SnBiPS6 (R3): setting the volume per atom by biaxial strain in the (0001) plane

For SnBiPS6 (R3), the question is which biaxial strain in the (0001) plane gives a volume per atom of 22.38 Å³, to within 0.04 Å³. It is answered with rev-vdW-DF2 calculations in VASP. Only the following settings can be calculated: -1.5, 0, +1.5 and +3 %.

First run: 21.89 Å³ at 0 %. Because stretching a crystal usually gives it more volume, a value that is too low points towards +3 %. That setting yields 22.40 Å³. This is within the tolerance, so the search ends. For exactly 22.38 Å³, interpolation between the runs gives a setting of about +2.88 %.